Using SevenNet-0 in SevenNet, we look for the share of Cd replaced by Zn at which CdS (wurtzite) reaches a lattice parameter a of 4.1540 Å, allowing a deviation of 0.0200 Å. Runs exist for 0, 16.7, 66.7, 83.3 and 100 % and for no other settings, so the question has to be answered on this grid.

At 0 %, the starting point, the result is 4.2046 Å. Since the first run, made at the end of the range, gave a value that was too high, every setting that could lower it lies on the same side. We take 66.7 % next and find 3.9646 Å. Drawing a straight line through the last two results, we expect the target near 14 %. We run the closest available setting, 16.7 %, and obtain 4.1449 Å. With this value inside the tolerance, the search is complete after three runs.